The aim is to find, among 13 crystals of space group Cm, one with a minimum direct gap of 1.545 eV, within 0.050 eV. Candidates are calculated one by one with r2SCAN in VASP. The crystal structures were relaxed beforehand with r2SCAN+D3(BJ).

Each candidate's mean atomic mass, known beforehand, is given below.

| candidate | mean atomic mass (u) |
|---|---|
| GaSb3Te2Se4 | 100.61 |
| GeSnBi4Te8 | 146.29 |
| Mo4SeS7 | 57.27 |
| AlB4P2N3 | 17.42 |
| WMoTeS3 | 83.93 |
| ZrHfSe2S2 | 81.96 |
| Sn2SeS3 | 68.76 |
| W4TeSe6S | 114.07 |
| BiSb5Te9 | 131.08 |
| ScSb3Te2Se4 | 98.13 |
| Ga4TeSe3 | 80.43 |
| W3MoTe4Se4 | 122.81 |
| In4TeSe2S | 97.11 |

Among crystals of space group Cm, a higher mean atomic mass has mostly gone with a smaller minimum direct gap in earlier results. The choice follows this trend. Starting with BiSb5Te9 gives 0.359 eV. Since the value is too low, Mo4SeS7 is tried next for its lower mean atomic mass of 57.27 u. It gives 1.543 eV. The result lies within the tolerance, so this is the crystal being sought.